**The biaxial strain in the (001) plane that gives PdSeS (Pca2_1) a chosen density**

The task is to find a biaxial strain in the (001) plane for PdSeS (Pca2_1). At that biaxial strain in the (001) plane, the density should be 6.060 g/cm³, within 0.003 g/cm³. Calculations with rev-vdW-DF2 in VASP answer this. The settings at which a calculation may be performed are restricted to -0.8, 0, +0.8 and +1.6 %.

A first calculation at 0 % gives 5.931 g/cm³.

The value is below the target. The direction is not yet known. A second run at +0.8 % gives 6.051 g/cm³.

Progress, but not enough. The next run goes further, to +1.6 %. The result is 6.058 g/cm³.

The value is close enough to the target. No further runs are needed.